I wanted one of 9 molybdenum interstitials in crystals that contain selenium with a defect formation energy of 2.97 eV, within 0.08 eV. The candidates were calculated one by one with rev-vdW-DF2 in VASP. These are the maximum shift of a host atom values from earlier calculations, one per candidate:

```
candidate	crystal structure	defect	max. shift of a host atom (Å)
WMoSe3S	P3m1	Mo interstitial, cell of 25 atoms	1.025
Mo2SeS3	P3m1	Mo interstitial, cell of 25 atoms	0.981
W3MoSe7S	P3m1	Mo interstitial, cell of 37 atoms	1.532
Mo2Se3S	C2/m	Mo interstitial, cell of 25 atoms	0.184
MoTeSe	P-6m2	Mo interstitial, cell of 25 atoms	1.109
W3MoSe6S2	Cm	Mo interstitial, cell of 25 atoms	1.038
TaMoTeSe3	P3m1	Mo interstitial, cell of 25 atoms	3.171
WMoTe2Se2	P3m1	Mo interstitial, cell of 25 atoms	0.213
WMoSe4	Pmmn	Mo interstitial, cell of 25 atoms	1.047
```

For molybdenum interstitials in crystals that contain selenium, earlier results suggest that those with a larger maximum shift of a host atom mostly have a lower defect formation energy. That helps narrow down which candidate to try. The first candidate is the Mo interstitial in W3MoSe6S2, and its defect formation energy comes out at 3.57 eV. Since the result is above the target, I picked a crystal with a larger maximum shift of a host atom, the Mo interstitial in MoTeSe with 1.109 Å, and got 2.98 eV. This one meets the target of 2.97 eV, so the search ends here after two runs.